Using PET-OMAD-S in UPET 0.3.1, we calculate the surface energy of Cd (I4/mmm) at several values of the thickness of a film with (001) faces until it reaches 0.894 J/m², within 0.003 J/m². Here the available settings are 4.3, 7.2, 10.1 and 13 Å, and results exist for no others.

At 4.3 Å, the first run gives a value of 0.779 J/m².
We started at one end of the available settings, and the value there is too low. Only the settings on the opposite side can help, so the next run uses 10.1 Å and yields 0.888 J/m².
The direction was right, but the step was too small. Going on to 13 Å yields 0.895 J/m².
The result agrees with 0.894 J/m² to within the tolerance, and no further runs are needed.

The table below lists every run described above, in the order in which it was carried out.

| thickness (Å) | surface energy (J/m²) |
|---|---|
| 4.3 | 0.779 |
| 10.1 | 0.888 |
| 13 | 0.895 |